## Tuning the minimum direct gap of ZnS (R3m) through the thickness of a film with (11-20) faces

Calculations with PBE in VASP are used to find the thickness of a film with (11-20) faces at which ZnS (R3m) has a minimum direct gap of 2.959 eV, to within 0.030 eV. At settings other than 3.8, 5.8, 7.7 and 9.6 Å, no runs could be done.

Starting at 7.7 Å gives a value of 2.537 eV. Because the value is too low and one run gives no direction, a second calculation is done at 5.8 Å. The result is 2.590 eV. The direction was right, but the step was too small. A run further on, at 3.8 Å, gives 2.962 eV. The difference from the target is within the tolerance, and the search was complete after three runs.